Finding the strain along [0001] under uniaxial stress that gives SiO2 (P6_222) a chosen minimum direct gap

In this search, the setting that changes is the strain along [0001] under uniaxial stress, and the goal is a minimum direct gap of 6.46 eV for SiO2 (P6_222), within 0.01 eV. All runs use r2SCAN in GPAW 26.7.0. The calculations can only be carried out at a fixed set of settings, namely 0, +1, +2 and +3 %.

At +2 %, the starting point, the result is 6.36 eV.

This falls short of the target. One result alone cannot tell us the direction to go, so we try 0 % next and get 6.46 eV.

That result lies within the tolerance, and the search ends here, after two runs.